Using LDA in SIESTA, we calculate the elastic constant C33 of 9 crystals of the NiAs type one at a time until one comes to 231 GPa, within 20 GPa. We already have the mean nearest-neighbour distance for each candidate from previous calculations:

```
candidate,mean nearest-neighbour distance (Å)
CdSe,2.8151
AuSn,2.8047
NbS,2.4913
TaN,2.1822
WN,2.1676
PdTe,2.7784
NbN,2.1876
PdS,2.4874
HfN,2.2351
```

Earlier results for crystals of the NiAs type show that those with a larger mean nearest-neighbour distance mostly have a lower elastic constant C33. This guides the choice of the next candidate. The first candidate is WN, with an elastic constant C33 of 548 GPa. Too high. The next candidate, PdS, has a larger mean nearest-neighbour distance (2.4874 Å) and gives 244 GPa. This is the crystal we were looking for, and the search ends here.